Search among crystals that contain bismuth for a given transverse speed of sound

Of 11 crystals that contain bismuth, one with a transverse speed of sound of 2.46 km/s, within 0.08 km/s, is sought. Each candidate is calculated in turn with PET-MAD-S 1.6 in UPET 0.3.1.

The table gives the known mean atomic mass of each candidate.

| candidate | structure | mean atomic mass (u) |
|---|---|---|
| Cd2Sn2Bi3Sb | C2 | 151.4 |
| Li3BiO4 | Pmn2_1 | 36.7 |
| Li2NbBiO6 | R3 | 41.2 |
| AlGa3Bi2As2 | P3m1 | 100.5 |
| BaBi2 | P6/mmm | 185.1 |
| Ti4AlBiC2 | P-6m2 | 56.4 |
| Al2BiAs | P3m1 | 84.5 |
| Ag3Bi2PSe6 | P-3m1 | 103.9 |
| Ba2Ag2BiSb | P-3m1 | 136.9 |
| Ca2ZnBi2 | Ibam | 112.7 |
| TiWBi2O8 | C2 | 64.8 |

In earlier results for crystals that contain bismuth, the transverse speed of sound is mostly lower where the mean atomic mass is higher. This is used to select among the candidates.

The first candidate is BaBi2. Its transverse speed of sound: 1.11 km/s.

Since the last result is too low, the next candidate has a lower mean atomic mass: Ag3Bi2PSe6, at 103.9 u, giving 1.71 km/s.

Too low. Next candidate, lower in mean atomic mass: Ti4AlBiC2 (56.4 u), with 3.49 km/s.

Linear estimate from the last two results: mean atomic mass about 83.9 u. Closest remaining candidate: Al2BiAs, at 84.5 u. Result: 2.40 km/s.

This meets the target of 2.46 km/s, so the search ends with this crystal.